**Finding the biaxial strain in the (010) plane that gives Ir2RuWO8 (Cmmm) the wanted in-plane stress**

At which biaxial strain in the (010) plane does the in-plane stress of Ir2RuWO8 (Cmmm) come to -6.5 GPa, within 0.6 GPa? Calculations with PET-OMat-S in UPET answer this. Only the settings -1, -0.5, +0.5 and +1 % can be used for the calculations.

Starting at +0.5 %, the calculation gives 2.9 GPa.

The value so far is too high. Since more stretching needs more tensile stress, the next run moves to -1 %, which gives -6.5 GPa. That result is close enough to -6.5 GPa, and the search stops.